I looked for a crystal among 12 crystals of three elements with a density of 2.9 g/cm³, give or take 0.2 g/cm³. Each candidate was calculated in turn with PBE in the unnamed code. I had the mean atomic mass for every candidate beforehand. Here it is:

```
candidate,structure,mean atomic mass (u)
SrRuN2,P4/mmm,54
ZrTiTe,P4/nmm,89
SnBi2O4,spinel,86
ZnPb2N2,I4/mmm,102
Zn2Ga2O3,P-3m1,45
Be3Te2S,Imm2,52
BaCaP3,P6_3/mmc,54
TaAl2O4,P4/mmm,43
RbCu2Os,P-6m2,101
Al3InSb4,P3m1,85
SiC2F,P6/mmm,18
Au2PtSe4,P-6m2,129
```

For crystals of three elements, earlier results point to a pattern: a higher mean atomic mass usually comes with a higher density. That is what I went by here. I began with BaCaP3 and got 3.8 g/cm³. Above the target, so I went to a lower mean atomic mass. TaAl2O4 (43 u) gives 6.6 g/cm³. For TaAl2O4 the value went the wrong way despite its mean atomic mass. The rule of thumb does not hold every time, and I carried on. Since the result is above the target, I picked SiC2F, with a lower mean atomic mass of 18 u. Its result is 2.9 g/cm³. This crystal is the match, and the search is finished after three runs.